Target shear modulus: candidates among crystals that contain hafnium

The aim is to find, among 10 crystals that contain hafnium, one with a shear modulus of 142.59 GPa to within 5.00 GPa. Each candidate is calculated in turn with PET-OMAD-S in UPET. Known values of the mean nearest-neighbour distance, from earlier calculations, are as follows:

<table>
<tr><th>candidate</th><th>mean nearest-neighbour distance (Å)</th></tr>
<tr><td>Hf3Sb2S3 (P-62m)</td><td>2.601</td></tr>
<tr><td>Zr4HfCN4 (Imm2)</td><td>2.260</td></tr>
<tr><td>ZrHfBe10 (P6/mmm)</td><td>2.231</td></tr>
<tr><td>HfMoN2 (P-3m1)</td><td>2.212</td></tr>
<tr><td>LiHfPd2 (Heusler)</td><td>2.726</td></tr>
<tr><td>HfTi3CN (Amm2)</td><td>2.107</td></tr>
<tr><td>Hf2TiWSi8 (C222)</td><td>2.562</td></tr>
<tr><td>Sr2Hf2Pb2As (Cc)</td><td>2.868</td></tr>
<tr><td>HfSnSe (P4/nmm)</td><td>2.777</td></tr>
<tr><td>Hf3Pd5 (P4/mmm)</td><td>2.761</td></tr>
</table>

For crystals that contain hafnium, earlier results link a larger mean nearest-neighbour distance to a lower shear modulus in most cases. Candidates are picked with this in mind.

We begin with HfSnSe, which gives 50.70 GPa.

To raise the value, the next candidate has a smaller mean nearest-neighbour distance. This is Zr4HfCN4 at 2.260 Å, giving 141.02 GPa.

This is within the tolerance, so this crystal is the one sought.